### Search for a target formation energy among crystals that contain molybdenum

I was looking for one among 12 crystals that contain molybdenum with a formation energy of -0.46 eV/atom, to within 0.04 eV/atom. Each candidate was calculated in turn in VASP using r2SCAN.

I started from the mean nearest-neighbour distance values that earlier calculations had produced for the candidates:

| candidate | mean nearest-neighbour distance (Å) |
|---|---|
| ZrTiMoSi6 (P2) | 2.555 |
| MoP2 (Cmc2_1) | 2.263 |
| HfTiMo2Si8 (P2) | 2.526 |
| HfNbW2Mo4 (P4/mmm) | 2.768 |
| Ta2MoCN2 (Amm2) | 2.064 |
| Nb2WMoAs4 (Pmm2) | 2.582 |
| NbCo6Mo (P-6m2) | 2.458 |
| TiNbAl5Mo (P4/mmm) | 2.768 |
| Al3Mo2 (I4/mmm) | 2.632 |
| ZrHfMoN3 (I4mm) | 2.181 |
| Nb2Mo2SeS5 (Pm) | 2.434 |
| VMoN2 (Pmm2) | 2.107 |

For crystals that contain molybdenum, a larger mean nearest-neighbour distance had mostly gone with a higher formation energy in earlier results. I chose candidates with that in mind.

My first pick was Al3Mo2, with a result of -0.12 eV/atom. The result was above the target, so the next candidate needed a smaller mean nearest-neighbour distance. I chose Nb2Mo2SeS5 (2.434 Å), which gave -1.01 eV/atom. The last two points, on a straight line, pointed to a mean nearest-neighbour distance of about 2.556 Å. Among the remaining crystals, ZrTiMoSi6 with 2.555 Å was closest. It gave -0.46 eV/atom. That was within the tolerance of the target, so this crystal was the one I was looking for.